## Finding the strain along [100] under uniaxial stress that gives Mg3ZnO4 (Pmmm) its wanted band gap

At which strain along [100] under uniaxial stress does the band gap of Mg3ZnO4 (Pmmm) reach 4.11 eV, within 0.01 eV? Calculations with LAK in VASP 6.6.1 answer this. PBEsol provides the relaxed crystal structures that these calculations start from. Only the settings -3, -2, -1 and 0 % are available for a run, and the search stays within them.

The search begins at 0 %, which gives 3.99 eV.

The search starts at the end of the available range, but the value there is too low. As a result, every remaining candidate lies on one side, and -1 % comes next. It yields 4.05 eV.

A linear estimate from the last two runs puts the target near -2.0 %. We run the nearest available setting, -2 %, and obtain 4.11 eV.

The run at -2 % gives 4.11 eV, which meets the target of 4.11 eV. The search takes three runs.